### Selecting from crystals that contain carbon by bulk modulus

Calculations with r2SCAN+D3(BJ) in the unnamed code are used to find which of 15 crystals that contain carbon has a bulk modulus of 187.7 GPa to within 10.0 GPa, treating one candidate at a time. For each candidate, the mean nearest-neighbour distance has already been calculated. The values are as follows.

```
candidate             mean nearest-neighbour distance (Å)
HgH4C3NCl2 (P-1)                                     1.48
TiNbCN (P4/mmm)                                      2.16
HgH4C3Br2N (P-1)                                     1.52
PH13C16O2 (P-1)                                      1.19
H16C11S2 (P-1)                                       1.18
TiNbPC (P4/mmm)                                      2.34
PH2C8SF3 (P-1)                                       1.34
PTeH2C8F3 (P-1)                                      1.36
CO2 (rutile)                                         1.16
SeCO (R3m)                                           1.34
CuH12C4N20F2 (P4nc)                                  1.21
CuH12C4Br2N20 (P4nc)                                 1.24
PH2C8OF3 (P-1)                                       1.30
TeH4CN2 (P2_1/c)                                     1.19
TaNbC2 (P4/mmm)                                      2.22
```

Earlier results show a trend for crystals that contain carbon: those with a larger mean nearest-neighbour distance mostly have a higher bulk modulus. Candidates are chosen with this in mind.

For CO2, the first candidate, the result is 9.3 GPa. Since the value falls short of the target, the next candidate should have a larger mean nearest-neighbour distance. The calculation for TiNbCN, whose mean nearest-neighbour distance is 2.16 Å, gives 309.1 GPa. Because the result lies above the target, the choice falls on a crystal with a smaller mean nearest-neighbour distance, namely HgH4C3Br2N (1.52 Å). The calculated value is 11.6 GPa. The search was closed after three runs. The range in which the sought mean nearest-neighbour distance should lie, 1.52 Å to 2.16 Å, was inferred from the accumulated results and the guiding rule. No untried candidate falls within it. The closest result was 309.1 GPa, obtained for TiNbCN.